Picking a crystal from the crystals that contain gallium by its band gap

Question for this entry: which of the 10 crystals that contain gallium reaches a band gap of 0.46 eV (within 0.10 eV)? Each candidate gets its own PBEsol calculation in GPAW. All geometries come from an earlier relaxation with LDA.

Candidates with their mean atomic mass, known in advance:

```
candidate    structure  mean atomic mass (u)
GaCu2BSe4          I-4                    65
SrHfMn2Ga10       Pmmm                    77
SrHfGa10Fe2       Pmmm                    77
GaAlN2             R3m                    31
Ga4AsP3           Pmm2                    56
GaInCd3GeO8         Cm                    52
YScGaN3           Imm2                    41
GaInAs2           P3m1                    84
Ga3SbAsP          Imm2                    73
LuAl2GaO6           R3                    39
```

Earlier results for crystals that contain gallium show that those with a higher mean atomic mass mostly have a smaller band gap. I use this to choose the next candidate.

For Ga4AsP3, the first candidate, the result is 1.28 eV. That is too high, so next is a crystal with a higher mean atomic mass: GaCu2BSe4, at 65 u. It gives 1.04 eV. The result is above the target, so I picked Ga3SbAsP, with a higher mean atomic mass of 73 u. Result: 0.46 eV. Good enough: this crystal meets the target, and it took three runs.